Which of 13 crystals of space group Immm that contain nitrogen has a density of states near the Fermi level of 0.234 states/eV per atom, within 0.020 states/eV per atom? The density of states near the Fermi level is calculated with r2SCAN in VASP 6.6.1, one candidate at a time.

The table below lists the volume per atom for each candidate, taken from earlier calculations.

| candidate | volume per atom (Å³) |
|---|---|
| Zr4MoN5 | 11.68 |
| Ti4VN5 | 9.35 |
| ZrMo2N3 | 10.95 |
| TaNb2N3 | 10.76 |
| Ti3V2N5 | 9.18 |
| Zr2Hf3N5 | 11.71 |
| ZrNb2CN2 | 11.44 |
| Hf3CN2 | 11.81 |
| HfV4N5 | 9.38 |
| Hf3BN2 | 12.26 |
| ZrHf4N5 | 11.60 |
| HfTi2CN2 | 10.51 |
| Ti2MoN3 | 9.70 |

Earlier results for crystals of space group Immm that contain nitrogen show that those with a larger volume per atom mostly have a lower density of states near the Fermi level. This guides the choice of candidates.

Starting with Ti4VN5, the result is 0.513 states/eV per atom. The value lies above the target. The next candidate has a larger volume per atom: ZrNb2CN2, at 11.44 Å³, which gives 0.326 states/eV per atom. The result exceeds the target, so the search turns to a larger volume per atom. With Hf3BN2, whose volume per atom is 12.26 Å³, the value is 0.203 states/eV per atom. A linear estimate places the target at a volume per atom of about 12.05 Å³. Among the remaining candidates, Hf3CN2 is nearest with 11.81 Å³, and its result is 0.242 states/eV per atom. This crystal is the one sought, and the search ends here.